**Which biaxial strain in the (100) plane sets the mean nearest-neighbour distance of Si3Ge (P-4m2) to a given value**

Calculations with PBE in CP2K were used to find the biaxial strain in the (100) plane at which the mean nearest-neighbour distance of Si3Ge (P-4m2) is 2.372 Å, within 0.002 Å. Only -1, 0, +1 and +2 % can be run, and nothing in between.

The initial calculation at 0 % gives 2.386 Å. The last value is too high, and stretching a crystal usually moves its atoms apart. The next setting is therefore -1 %, with a result of 2.371 Å. That is close enough to 2.372 Å to be within the tolerance, so no further runs are needed. If exactly 2.372 Å is wanted, interpolating the runs gives roughly -0.93 %.